**Which of the crystals of space group P4/mmm that contain sulfur has the wanted volume per atom**

Here the candidates are 10 crystals of space group P4/mmm that contain sulfur, and the target is a volume per atom of 27.6 Å³ within 0.5 Å³. We compute it with PBE in Quantum ESPRESSO for one crystal at a time. The mean atomic mass is already known for every candidate and is listed below.

| candidate | mean atomic mass (u) |
|---|---|
| BaSrSO | 68 |
| HgSnTeS | 120 |
| TiCdSO2 | 45 |
| LaTiSO2 | 50 |
| BaCaS2 | 60 |
| LiInS | 51 |
| SnPbSO2 | 78 |
| RuPbSO2 | 74 |
| CaCuS2 | 42 |
| Sn2SeS | 87 |

For crystals of space group P4/mmm that contain sulfur, earlier results suggest a simple rule: a higher mean atomic mass usually means a larger volume per atom. We let this rule steer the search. Starting with LaTiSO2, we find a volume per atom of 15.4 Å³. The result is below target, so Sn2SeS, with a higher mean atomic mass of 87 u, is next. It gives 26.4 Å³. With the value too low, the next choice is HgSnTeS, which has a higher mean atomic mass of 120 u and gives 27.5 Å³. We have found the crystal we were looking for, after three runs.